Search among crystals of four elements for a crystal with a given effective electron mass

Which of 11 crystals of four elements has an effective electron mass of 0.848 mₑ, within 0.060 mₑ? I calculate the effective electron mass candidate by candidate with r2SCAN+rVV10 in the unnamed code. From earlier calculations I already have the minimum direct gap for every candidate:

| candidate | structure | minimum direct gap (eV) |
|---|---|---|
| Th2BrN2Cl | P2_1/m | 3.0 |
| Ba2SrTi3O9 | P-3m1 | 2.4 |
| Sr2HfPbO6 | Fm-3m | 3.3 |
| Zr2SiSnO8 | Cmm2 | 3.3 |
| AlGa3In2N6 | P3m1 | 0.9 |
| Ba2TiPbO6 | Fm-3m | 2.1 |
| Sr2NbBiO6 | Amm2 | 3.7 |
| Mg3AlGaO6 | R3m | 3.8 |
| YSc4GaN6 | Cmmm | 0.7 |
| SnBiSbTe4 | R3m | 0.5 |
| Ti2SiSnO8 | Cmm2 | 2.1 |

Earlier results for crystals of four elements show that those with a larger minimum direct gap mostly have a larger effective electron mass. I use this to guide the choice of the next candidate. My first calculation is for Ba2TiPbO6. It gives 0.374 mₑ. The value is below the target. I move to Th2BrN2Cl, whose minimum direct gap is larger (3.0 eV), and obtain 0.657 mₑ. Drawing a straight line through the last two results gives a minimum direct gap of about 3.6 eV for the target. Of those left, Sr2NbBiO6 is closest, at 3.7 eV. The result is 0.831 mₑ. This crystal is the one I was looking for, so the search ends here.